**Tuning the volume per atom of Ga3AsP2 (Cmc2_1) by share of Ga replaced by In**

I wanted to know at which share of Ga replaced by In the volume per atom of Ga3AsP2 (Cmc2_1) reaches 25.20 Å³, within 0.30 Å³. I answered this with calculations using PET-OMAD-S in UPET 0.3.1. Only the settings 0, 16.7, 66.7, 83.3 and 100 % are open to calculation here.

A first calculation at 16.7 % gives 21.76 Å³. That is too low, and one run does not show which way to go, so I made a second run at 66.7 %. It gives 24.36 Å³. Drawing a straight line through the last two points puts the target at about 83 %. At 83.3 %, the closest available setting, the result is 25.33 Å³. This meets the target: at 83.3 % the result is 25.33 Å³, after three runs in all.